I am searching 11 crystals that contain magnesium for a mean nearest-neighbour distance of 2.6057 Å, within 0.0300 Å, calculating one candidate at a time with r2SCAN+D3(BJ)-ATM in the unnamed code.

I list the known mean atomic mass of every candidate here:

| candidate | mean atomic mass (u) |
|---|---|
| Mg2SeS (P4/mmm) | 39.91 |
| MgAg2GeSe4 (I-4) | 78.57 |
| MgZn2Si3N6 (P31m) | 26.95 |
| Mg2Cd2HgSe5 (C2) | 86.89 |
| MgGeP2 (I-42d) | 39.72 |
| MgZn3Cd2O6 (Cm) | 45.10 |
| MgCd3Se4 (P-43m) | 84.68 |
| Mg4Zn3O7 (C2/m) | 28.95 |
| MgZnH4O4 (C2/m) | 15.77 |
| Mg4VO5 (I4/m) | 22.82 |
| MgZn3Sn2O8 (R-3m) | 41.85 |

I go by a trend among crystals that contain magnesium: a higher mean atomic mass usually comes with a larger mean nearest-neighbour distance.

I started with MgZn3Cd2O6 and got 1.9900 Å. Too low. I moved to MgAg2GeSe4, whose mean atomic mass is higher (78.57 u), and got 2.4640 Å. To bring the value up I chose Mg2Cd2HgSe5, whose mean atomic mass of 86.89 u is higher. Its result is 2.5872 Å. That matches 2.6057 Å within tolerance, so I have my crystal.